## Tuning the mean nearest-neighbour distance of NiCl2 (R-3m) by biaxial strain in the (0001) plane

Which biaxial strain in the (0001) plane gives NiCl2 (R-3m) a mean nearest-neighbour distance of 2.3470 Å, within 0.0010 Å? Runs with vdW-DF-C09 in SIESTA settle it. Calculations can be done at -3, -2, -1 and 0 % and at no other setting.

Starting at -2 % gives 2.3540 Å. So far the result is too high. Because stretching a crystal usually moves its atoms apart, the search moves to -3 %, which gives 2.3475 Å. The result lies within the tolerance, so no further run is needed.